### Search over pressure for a target minimum optical phonon frequency of ZrO2 (P4_2/nmc)

Which pressure gives ZrO2 (P4_2/nmc) a minimum optical phonon frequency of 115.77 cm⁻¹, to within 2.00 cm⁻¹? This is determined by calculations with PBE in VASP. Only the settings 0, 2, 4 and 6 GPa are available for runs.

A first calculation at 0 GPa yields 73.19 cm⁻¹. Too low at the extreme setting, so the next run moves inward. At 2 GPa the result is 88.15 cm⁻¹. A straight line through the last two runs reaches the target at about 5.7 GPa. The nearest available setting is 6 GPa, which gives 115.28 cm⁻¹. This is within the tolerance, and the search ends after three runs.